Among 11 crystals of space group Amm2, one was sought whose density came to 8.49 g/cm³, to within 0.20 g/cm³. The candidates were calculated one by one with r2SCAN, using VASP 6.6.1.

The values of the mean atomic mass, known in advance for each candidate, are collected below.

```
candidate     mean atomic mass (u)
WSiGe                        94.85
Hf3Nb5C8                     68.51
YSc4InN6                     38.97
WMoSi3Ge                     72.78
Al2B2AsP3                    30.43
NaHf2FeO6                    53.18
Ti4NbW2MoSi8                 60.79
Ni8Si6GeSn                   51.84
NiPdSi                       64.40
K2NbSbO6                     38.89
Ti2SnPbO6                    51.76
```

For crystals of space group Amm2, earlier work had found that the density tended to be higher when the mean atomic mass was higher. This served as a guide in choosing candidates.

The first crystal calculated was WSiGe. Its density came out at 11.06 g/cm³. The value lay above the target. The next candidate therefore had a lower mean atomic mass: WMoSi3Ge, with 72.78 u, which gave 8.76 g/cm³. A linear estimate from the last two results placed the target near a mean atomic mass of 70.19 u. The closest remaining candidate was Hf3Nb5C8, with 68.51 u, which gave 9.76 g/cm³. Contrary to the rule of thumb, Hf3Nb5C8 gave a value further from the target. The mean atomic mass was thus not the only factor, and the search continued. Since the result was too high, the search moved to Ti4NbW2MoSi8, a crystal with a lower mean atomic mass of 60.79 u. Its value was 6.82 g/cm³. By a linear estimate through the last two results, the target lay at a mean atomic mass of about 65.18 u. Of those not yet calculated, NiPdSi, at 64.40 u, came closest. It gave 8.38 g/cm³. This result met the target of 8.49 g/cm³ within the tolerance, so the crystal sought had been identified after five runs.